# Search over thickness of a film with (110) faces for a target minimum direct gap in GaP (zinc blende)

This section determines the thickness of a film with (110) faces that gives GaP (zinc blende) a minimum direct gap of 2.64 eV, within 0.01 eV, from GLLB-SC calculations in GPAW 26.7.0. We relax all crystal structures with PBE before these calculations. The available settings are limited to 3.9, 7.8, 11.7 and 15.6 Å.

The first run, at 11.7 Å, gives 2.66 eV.

The result lies above the target, so we probe 15.6 Å to see which way the value moves. This run gives 2.64 eV.

The result meets the target of 2.64 eV within the tolerance, so the search stops after two runs.